# Selecting a crystal with a target formation energy from crystals that contain hafnium

Among 9 crystals that contain hafnium, the aim was to find one with a formation energy of −2.47 eV/atom within 0.09 eV/atom. The formation energy was calculated for one candidate at a time with PBE in VASP. Values of the mean nearest-neighbour distance from earlier calculations are given for all candidates in the table that follows.

```
candidate	mean nearest-neighbour distance (Å)
Hf4VC5 (R-3m)	2.27
ZrHf2NbN4 (Pmm2)	2.23
HfTa2WSi4 (Pm)	2.55
Hf3SiCN3 (P4mm)	2.16
LiLaHf3PbO9 (P3m1)	2.09
CaHfRu2O6 (R32)	2.04
ZrHfTiN3 (P-6m2)	2.22
SrHfFe2O6 (R3)	2.02
ZrHf2NbO8 (C222)	2.05
```

Earlier results for crystals that contain hafnium showed that those with a larger mean nearest-neighbour distance mostly had a higher formation energy. This guided the choice of candidates. Starting with HfTa2WSi4, we obtained −0.38 eV/atom. As the last result was too high, the search moved to a smaller mean nearest-neighbour distance and took LiLaHf3PbO9 (2.09 Å), giving −3.02 eV/atom. Fitting a straight line to the last two points gave a mean nearest-neighbour distance of roughly 2.19 Å for the target. The candidate nearest to this, Hf3SiCN3 (2.16 Å), gave −1.04 eV/atom. The search ended without a match. From the results obtained and the rule that guided the search, the mean nearest-neighbour distance of the wanted crystal was expected to lie between 2.09 Å and 2.16 Å, but none of the untried candidates fell in that range. The closest result was that of LiLaHf3PbO9, at −3.02 eV/atom.